At which strain along the line at right angles to a shortest lattice vector under uniaxial stress does the minimum direct gap of Sn2SeS (single layer) reach 1.64 eV, within 0.01 eV? We answer this with LAK calculations in VASP. Before these calculations, we relax all crystal structures with PBE. Our setup supports runs at 0, +0.8, +1.6 and +3.2 % only.

At +0.8 %, the first calculation yields 1.61 eV. The value lies below the target. A single run gives no direction, so we try +3.2 % next and obtain 1.69 eV.

A straight line through the last two runs reaches the target at about +1.70 %. The nearest available setting is +1.6 %, which gives 1.64 eV. The result matches the target of 1.64 eV within the tolerance, and the search stops after three runs.